### Finding the biaxial strain in the (0001) plane at which SiGe5Sn2 (P3m1) reaches a target density

Target: a density of 5.079 g/cm³ ± 0.008 g/cm³ for SiGe5Sn2 (P3m1). Runs with GFN1-xTB in tblite vary the biaxial strain in the (0001) plane until the target is met. Runs are possible only at -2.4, -1.6, -0.8 and 0 %.

We start at −2.4 % and get 5.180 g/cm³. The current result is too high. It is known that stretching a crystal usually lowers its density. This points to −0.8 %, which gives 5.079 g/cm³. With this result inside the tolerance, the search ends. It takes two runs in all.